Here there are 14 films that contain silicon, and the goal is the one whose ionisation energy comes to 4.72 eV, within 0.09 eV. Each candidate is calculated separately with LDA, using SIESTA. The crystal structures were relaxed beforehand with PBEsol, and these calculations start from those structures.

The earlier calculations give us the band gap of every candidate, as the table shows:

<table>
<tr><th>candidate</th><th>crystal structure</th><th>film</th><th>band gap (eV)</th></tr>
<tr><td>Si3Sn(11-20)</td><td>P3m1</td><td>4.0 Å, H-capped</td><td>2.685</td></tr>
<tr><td>SiC(10-10)</td><td>P6_3mc</td><td>10.7 Å, H-capped</td><td>2.521</td></tr>
<tr><td>Si3GeC2(100)</td><td>Imm2</td><td>9.4 Å</td><td>0.525</td></tr>
<tr><td>Ca2Si2As3Br3(010)</td><td>Cm</td><td>8.2 Å</td><td>1.116</td></tr>
<tr><td>Si2Ge(11-20)</td><td>P-3m1</td><td>3.9 Å, H-capped</td><td>2.029</td></tr>
<tr><td>MgSiO3(100)</td><td>C2/m</td><td>10.3 Å</td><td>3.030</td></tr>
<tr><td>HfSiO4(110)</td><td>I4_1/amd</td><td>9.3 Å</td><td>4.351</td></tr>
<tr><td>Y2Si2O7(110)</td><td>C2/m</td><td>10.7 Å</td><td>4.289</td></tr>
<tr><td>CdCu2SiTe4(100)</td><td>I-42m</td><td>15.2 Å</td><td>0.552</td></tr>
<tr><td>Mg2Si(111)</td><td>–</td><td>15 Å, Mg at the surface</td><td>0.467</td></tr>
<tr><td>SiGe3(10-10)</td><td>P6_3mc</td><td>6.9 Å, H-capped</td><td>1.098</td></tr>
<tr><td>SiGe5C6(10-10)</td><td>P31m</td><td>14.3 Å</td><td>0.325</td></tr>
<tr><td>Si5Sn(100)</td><td>I-4m2</td><td>7.9 Å, H-capped</td><td>0.781</td></tr>
<tr><td>Si2GeSn(11-20)</td><td>R3m</td><td>8.2 Å, H-capped</td><td>1.089</td></tr>
</table>

Among earlier results for films that contain silicon, those with a larger band gap mostly have a higher ionisation energy, so that is what guides the choice here.

First up is Y2Si2O7(110), which gives 6.52 eV. The result is too high, so a crystal with a smaller band gap comes next: Si2Ge(11-20), with a band gap of 2.029 eV. It gives 5.10 eV. A straight line through the last two results puts the target at a band gap of about 1.424 eV. Among the candidates left, Ca2Si2As3Br3(010) comes nearest with 1.116 eV, and it gives 5.51 eV. That went the wrong way: Ca2Si2As3Br3(010) takes us further from the target, which shows the band gap alone doesn't decide it. We keep going. We're above the target, so we pick SiGe5C6(10-10), whose band gap of 0.325 eV is smaller. That gives 4.69 eV. That matches the target of 4.72 eV, so this is the crystal the search was after.